Looking through crystals of space group R-3 that contain oxygen for a given transverse speed of sound

Among 12 crystals of space group R-3 that contain oxygen, one is sought whose transverse speed of sound is 2.51 km/s within 0.07 km/s. Calculations with PBE in the unnamed plane-wave code are run on one candidate after another.

From earlier calculations, we already know the mean nearest-neighbour distance of every candidate. The table lists them.

```
candidate	mean nearest-neighbour distance (Å)
HfCoO3	2.05
TiMnO3	1.93
La2FeBiO6	2.16
Lu2O3	2.19
NaTaO3	2.02
NaNbO3	2.00
Li2TaNbO6	2.00
Li2NbBiO6	1.99
Sc3GaO6	2.05
MnNiO3	1.90
LiNbO3	1.95
Li2TaPO6	1.80
```

For crystals of space group R-3 that contain oxygen, the mean nearest-neighbour distance and the transverse speed of sound have mostly moved in opposite directions in earlier results. So we pick candidates with that in mind.

1. The search opens with Li2TaPO6, whose transverse speed of sound is 4.62 km/s.
2. The last result sits above the target. Next comes HfCoO3, with its larger mean nearest-neighbour distance of 2.05 Å, and it gives 2.40 km/s.
3. The result is too low. We move to NaTaO3, whose mean nearest-neighbour distance is smaller at 2.02 Å, and get 2.48 km/s.

Found it after three runs. The search ends.